**Search over biaxial strain in the (100) plane for a target strain normal to the plane in SiGeO4 (P-42_1m)**

This search looks for the biaxial strain in the (100) plane that brings the strain normal to the plane of SiGeO4 (P-42_1m) to −1.5 % within 0.2 %. All runs use PBEsol in VASP. The available settings were limited to -1.6, -0.8, +0.8 and +1.6 %.

At −0.8 %, the first run yields 0.8 %.

It is known that a crystal that is stretched in a plane usually gets thinner across it. With the current value too high, this points to +1.6 %, and the result there is −1.6 %.

Here the target of −1.5 % is met within the tolerance, after two runs in total.